### Picking a crystal with a given refractive index from crystals that contain germanium

We are looking for a crystal among 12 crystals that contain germanium with a refractive index of 1.67, give or take 0.03. Each candidate is calculated in turn with PBEsol in the unnamed code. Earlier calculations give the band gap for each candidate:

| candidate | structure | band gap (eV) |
|---|---|---|
| SiGeO4 | P2 | 4.214 |
| GeO2 | Pbcn | 1.897 |
| HfGeO4 | I4_1/amd | 4.176 |
| Ge2SeS3 | C2 | 1.969 |
| HfGeO4 | F-43m | 4.617 |
| Si2GeN4 | P1 | 3.654 |
| SiGe3O8 | P1 | 3.962 |
| GeO2 | I-42d | 3.753 |
| TiGeN2O | Cc | 2.594 |
| Sr4GeSnO8 | C2/m | 2.829 |
| Zn4SiGe3O12 | R3 | 2.057 |
| Sr2SiGeN4 | I-4 | 3.396 |

For crystals that contain germanium, earlier results suggest that the band gap and the refractive index tend to move in opposite directions: a larger band gap mostly means a lower refractive index. That guides which candidate to try. We start with Sr4GeSnO8, which gives 2.01. That is too high, so we pick a crystal with a larger band gap next: SiGe3O8, whose band gap is 3.962 eV. It gives 1.52. A linear estimate from the last two results points to a band gap of roughly 3.615 eV. The closest remaining candidate is Si2GeN4, at 3.654 eV, which gives 2.14. From the last two results, a straight line suggests a band gap of about 3.887 eV. Among the remaining crystals, GeO2 (I-42d) with 3.753 eV is closest. It gives 1.68. This is close enough to the target of 1.67, so the search ends with this crystal after four runs.